We search 11 crystals that contain tungsten for a formation energy of -2.2174 eV/atom, within 0.0500 eV/atom. Candidates are calculated one by one with r2SCAN in the unnamed code.

The mean atomic mass of every candidate is known in advance. It is listed below.

```
candidate   structure  mean atomic mass (u)
Li3W4O12        Im-3m                    50
Ti6WMoC2N2         C2                    52
AlWMo2       P4_2/mmc                   101
NbNiWMo         F-43m                   108
NbWSi3Ge         P4mm                    72
WGeSn            C2/m                   125
W7Mo            P-4m2                   173
Au5W3           Im-3m                   192
RuWN            I-4m2                   100
Nb7W           I4/mmm                   104
W2MoSi6          Fmmm                    70
```

Earlier results for crystals that contain tungsten link the two properties: a higher mean atomic mass usually means a higher formation energy. We use this to choose.

We start with NbNiWMo, which gives 0.1329 eV/atom. This lies above the target. We move to a lower mean atomic mass and pick Li3W4O12 (50 u). It gives -2.2519 eV/atom. This crystal fits. No further candidate is needed.